# Matching a target band gap within a set of crystals of space group P3m1

The task is to identify, among 13 crystals of space group P3m1, a crystal whose band gap equals 0.91 eV within 0.20 eV. Calculations are performed with PBE in VASP for one candidate at a time. The geometries entering the calculations had been obtained earlier by relaxation with r2SCAN.

To guide the search, we use the mean atomic mass, which is known for each candidate and is shown below.

| candidate | mean atomic mass (u) |
|---|---|
| In3Sb2P | 103.16 |
| In2SbP | 95.59 |
| In2SbAs | 106.58 |
| Ge7C | 65.05 |
| TiTaN2 | 64.21 |
| TaNbVC3 | 60.14 |
| YScIn2N4 | 52.44 |
| AlGa4BN6 | 33.39 |
| Al5BN6 | 19.15 |
| SiSn | 73.40 |
| MgZn8CdSe10 | 72.47 |
| MgCdSeS | 61.94 |
| Al2BN3 | 17.80 |

The choice of candidate follows a trend seen in earlier results for crystals of space group P3m1: where the mean atomic mass is higher, the band gap is mostly smaller.

The calculation for In2SbAs, the first candidate, yields 0.00 eV.

To raise the value toward the target, a crystal with a lower mean atomic mass is chosen next: In2SbP, at 95.59 u, which gives 0.00 eV.

Since the result lies below the target, we turn to a crystal with a lower mean atomic mass, namely SiSn at 73.40 u. It gives 0.35 eV.

By a straight line through the last two results, the target lies near a mean atomic mass of 37.90 u. AlGa4BN6 comes closest among the rest (33.39 u) and gives 2.48 eV.

The straight line through the last two results hits the target near 62.88 u in mean atomic mass. Of the crystals left, MgCdSeS is nearest, with 61.94 u. It comes out at 1.73 eV.

To bring the value down toward the target, a crystal with a higher mean atomic mass is chosen next: MgZn8CdSe10, at 72.47 u, which gives 0.99 eV.

Since the value falls inside the tolerance, the search ends here with this crystal as the one sought.